To find the share of Y replaced by Sc at which Y2Si3N4O3 (P-42_1m) had a density of 3.730 g/cm³, within 0.040 g/cm³, a series of PBEsol calculations was run in VASP 6.6.1. Runs were possible at 0, 25, 50, 75 and 100 % and at no intermediate or further settings.

The search began at 25 %, which gave 4.147 g/cm³. The value was too high. Since one run alone did not show which way to go, a second run followed at 0 %, giving 4.332 g/cm³. A linear estimate from the last two runs put the target at about 81 %, so the next run was made at the nearest available setting, 75 %. It gave 3.747 g/cm³. The search was therefore finished, having reached 3.730 g/cm³ within the tolerance.